Adjusting the biaxial strain in the (100) plane to set the Fermi velocity of InCuTe2 (C2/m)

In this section, the biaxial strain in the (100) plane was sought at which the Fermi velocity of InCuTe2 (C2/m) reached 5.791 ×10⁵ m/s to within 0.007 ×10⁵ m/s. The runs were made with LDA (VWN) in FLEUR MaX-R8.1. The calculations started from structures that had already been relaxed with PBE. No settings other than -1, -0.5, 0, +0.5 and +1 % could be used for the runs.

At 0 %, the first calculation yielded 5.832 ×10⁵ m/s.

As the result lay above the target and the direction was not yet known, a second run was made at -1 %. This gave 5.888 ×10⁵ m/s.

The last two runs, joined by a straight line, pointed to about +0.73 %. The next run was therefore made at +0.5 %, the nearest setting available, and gave 5.790 ×10⁵ m/s.

With 5.790 ×10⁵ m/s at +0.5 %, the target was met, and no further runs were needed. The search had taken three runs.